Which share of Se replaced by Cl brings the lattice parameter a of MoSeS (R3m) to 3.199 Å, give or take 0.001 Å? Runs with PBE+D3(BJ) in VASP settle it. The available runs cover 0, 8.33, 14.29 and 25 % and nothing in between.

The search opens at 0 %, where the result is 3.216 Å.

The search began at one boundary of the settings, where the value proved too high. Moving to the only side left, it tries 14.29 % and finds 3.199 Å. This result falls inside the tolerance, and the search stops here.